For Hf2TeSe2S (single layer), the band gap depends on the share of Hf replaced by Zr. We look for the setting that gives 0.445 eV, within 0.008 eV, using r2SCAN+rVV10 in VASP 6.6.1. The crystal structures were relaxed beforehand with r2SCAN, a different method from the one used for these values. Runs can only be made at 0, 25, 50, 75 and 100 %.

Our first run is at 75 %. It yields 0.384 eV.
This falls short of the target. A single run cannot tell us which way to move, so we add a run at 50 %. It gives 0.392 eV.
The change helped, yet the target is still ahead. The next run, at 25 %, yields 0.424 eV.
A straight line through the last two runs reaches the target at about 9 %. The nearest available setting is 0 %, which gives 0.464 eV.
The search ends without a match. The results for 0 % and 25 % bracket 0.445 eV, yet neither falls within the tolerance. We keep 0 % as the closest, at 0.464 eV. A linear estimate places the target near 12 %.